Target: lattice parameter c of 5.13 Å for ZnO (wurtzite), within 0.01 Å. Setting to vary: pressure. Calculations with PBEsol in GPAW 26.7.0. We can compute at 0, 2, 4, 6 and 8 GPa and at no other settings.

Run 1, at 0 GPa, gives 5.22 Å.

The result is too high. From physics, pressure usually shortens the lattice parameters. So the search goes to 4 GPa. It gives 5.17 Å.

From a straight line through the last two results: about 7.2 GPa. Nearest setting, 8 GPa, gives 5.13 Å.

That is within the tolerance. We stop here.